Among 11 crystals with the half-Heusler structure, the aim is one with a shear modulus of 51 GPa, within 2 GPa. Candidates are calculated one after another with MACE-MPA-0 in MACE. The mean nearest-neighbour distance for each candidate, from earlier calculations:

```
candidate	mean nearest-neighbour distance (Å)
ScNiSb	2.646
NiReGe	2.444
CdPtPb	2.872
YPdBi	2.915
ScNiAs	2.520
HfPtGe	2.671
NbRuSi	2.585
TaNiSi	2.440
ScNiBi	2.712
LiTbBi	2.879
ScNiP	2.446
```

Among crystals with the half-Heusler structure, a larger mean nearest-neighbour distance has mostly gone with a lower shear modulus in earlier results. That guided the choice here. I started with LiTbBi. Its shear modulus comes out as 22 GPa. Below the target. HfPtGe has a smaller mean nearest-neighbour distance, 2.671 Å, and gives 52 GPa. That meets the target of 51 GPa, and the search stops after two runs.